In this example we wanted to know at which biaxial strain in the (0001) plane the band gap of Al3GaO6 (R3) reached 5.176 eV, within 0.030 eV. We answered this with LDA calculations in CP2K. We could only run calculations at -1.5, -0.75, 0, +0.75 and +1.5 %, so we limited the search to these settings.

As a starting point we chose 0 %. The result was 5.040 eV. Too low. One run did not tell us the direction, so we made a second one at -0.75 % and got 5.177 eV. This was within the tolerance, so the search stopped here.